This entry searches 14 crystals that contain bismuth for one with a minimum direct gap of 3.33 eV, allowing 0.09 eV. I calculate candidates in turn with r2SCAN+rVV10, using the unnamed plane-wave code. The following table shows the mean nearest-neighbour distance of the candidates, as obtained in earlier calculations.

```
candidate,structure,mean nearest-neighbour distance (Å)
KHf2BiO6,I-42m,2.1772
PbBiClO2,Cmcm,2.4707
Bi2Te2S,R-3m,3.0162
NaBiO3,R-3,2.1376
GeSnBi4Te8,C2/m,3.0446
Bi2Te3,R-3m,3.1004
Bi2SeO5,Aem2,1.9293
In2Bi2Te3S3,Pm,2.7477
TaSn2BiO6,Amm2,2.0287
NbPb2BiO6,Pmm2,2.0772
Ca2NbBiO6,Pmm2,2.0456
LaBiTe2O,P4/nmm,2.7296
Y2Bi2Te3S3,Pm,2.8026
Sr2NbBiO6,Pmm2,2.0865
```

For crystals that contain bismuth, earlier results suggest that a larger mean nearest-neighbour distance mostly goes with a smaller minimum direct gap, and the choice of candidates follows this. First candidate: In2Bi2Te3S3, with a minimum direct gap of 0.85 eV. Below target. The next choice is Bi2SeO5, with a smaller mean nearest-neighbour distance of 1.9293 Å, giving 3.32 eV. So this is the crystal that fits the target of 3.33 eV. The search ends after two runs.